Among 10 crystals of space group C2/m, the one with a band gap of 1.303 eV, within 0.040 eV, is sought. The band gap is calculated for one candidate at a time, with PBE0@PBE in GPAW 26.7.0. A separate method, PBE+D3(BJ), was used earlier to relax the structures. Known values of mean atomic mass are given for all candidates in the following table.

| candidate | mean atomic mass (u) |
|---|---|
| PtSnS4 | 73.67 |
| As2Se3 | 77.35 |
| Sn3Se2S4 | 71.37 |
| MgHgS10 | 45.46 |
| MgCdS10 | 38.11 |
| Sn3Se4S2 | 81.79 |
| LiBiCl4 | 59.62 |
| HfSn2Se6 | 98.86 |
| MgZnS10 | 34.19 |
| GaTe | 98.66 |

Among crystals of space group C2/m, a higher mean atomic mass has mostly been found together with a smaller band gap. The choice of candidates is guided by this.

The first candidate is MgZnS10. Its band gap comes out as 2.551 eV. This is too high. So a crystal with a higher mean atomic mass is taken next: Sn3Se2S4, with 71.37 u. It gives 2.156 eV. Too high a value is found. Next comes GaTe, whose mean atomic mass is higher, at 98.66 u. The result is 1.916 eV. The result is too high. A higher mean atomic mass is therefore sought. HfSn2Se6 is chosen (98.86 u), and it gives 1.313 eV. The target of 1.303 eV is met by this crystal. The search stops here.